Which of 12 crystals that contain tin reaches a shear modulus of 96.11 GPa, within 6.00 GPa? We answer by computing candidates in turn with PET-OMAD-S+D3(BJ) in UPET. Previous calculations provide the mean nearest-neighbour distance for all candidates. The table below collects them.

```
candidate	structure	mean nearest-neighbour distance (Å)
SiSnC2	P6_3mc	1.9436
Cs2SnPbI6	Pmc2_1	3.2190
HfSnCl8	P-1	2.3749
Si4SnC5	R3m	1.8943
SrSnO3	cubic perovskite	2.1839
Si3Ge2SnN8	Pm	1.7742
SnC7	P-43m	1.6969
Si5SnC6	Cm	1.8875
Zn2GeSnN4	Pc	1.9194
Mg4Si3SnN8	P3m1	1.8189
GeSn3O8	R-3	1.9656
Si5SnC6	P3m1	1.8905
```

Earlier results for crystals that contain tin show that a larger mean nearest-neighbour distance mostly goes with a lower shear modulus. This trend guides the choice of candidates.

We compute Si5SnC6 (P3m1) first and obtain 147.59 GPa. The result is too high. We therefore pick a crystal with a larger mean nearest-neighbour distance: HfSnCl8, at 2.3749 Å. It gives 7.98 GPa. We draw a straight line through the last two results. It places the target near a mean nearest-neighbour distance of 2.0691 Å. The nearest remaining candidate, GeSn3O8 at 1.9656 Å, gives 112.81 GPa. This exceeds the target. The next candidate has a larger mean nearest-neighbour distance. We choose SrSnO3, with 2.1839 Å, which yields 95.91 GPa. This lies within the tolerance, so this crystal is the one looked for.